Strain normal to the plane of HgZnTe2 (R3m) as a function of biaxial strain in the (0001) plane

The aim is to establish the biaxial strain in the (0001) plane for which the strain normal to the plane of HgZnTe2 (R3m) lies within 0.1 % of 0.7 %. To this end, runs at several settings were made with PBE in VASP. It should be understood that results can be obtained solely at -2, -1, +1 and +2 %.

The search begins at +2 %, where the value obtained is −1.3 %. The next run uses +1 % and gives −0.7 %. This setting was chosen because the value so far was too low, and a crystal that is stretched in a plane usually gets thinner across it. According to a straight line through the last two points, the target lies at about −1.3 %. Of the available settings, −1 % is nearest. It yields 0.7 %. This result agrees with the target of 0.7 % within the tolerance, and the search ends after three runs.